### Biaxial strain in the (0001) plane and the density of MnFeBi2O6 (R3)

The task is to locate the biaxial strain in the (0001) plane for which the density of MnFeBi2O6 (R3) equals 9.08 g/cm³, with a tolerance of 0.02 g/cm³. All runs use PBEsol in VASP 6.6.1. Runs can be carried out at -3, -1.5, 0, +1.5 and +3 %, and at no other settings.

The search begins at -1.5 %, where the result is 8.98 g/cm³.

It is known that stretching a crystal usually lowers its density. With the current value too low, the search therefore continues at -3 %, where the result is 9.09 g/cm³.

The result is close enough to the target value of 9.08 g/cm³, so the search ends after two runs.

An interpolation between the calculated points places exactly 9.08 g/cm³ at about -2.86 %.